To locate the pressure that brings the lattice parameter a of Ni2Ge (P6_3/mmc) to 3.968 Å (tolerance 0.003 Å), we carried out a series of SevenNet-0 calculations with SevenNet 0.13.0. Calculations are available only at the following settings: 0, 3, 6 and 9 GPa.

The first setting, 6 GPa, gives a value of 3.984 Å.

Because pressure usually shortens the lattice parameters, a value that is too high indicates on which side the target lies. The next run was therefore made at 9 GPa and yielded 3.968 Å.

With the target of 3.968 Å reproduced within the tolerance, the search is complete.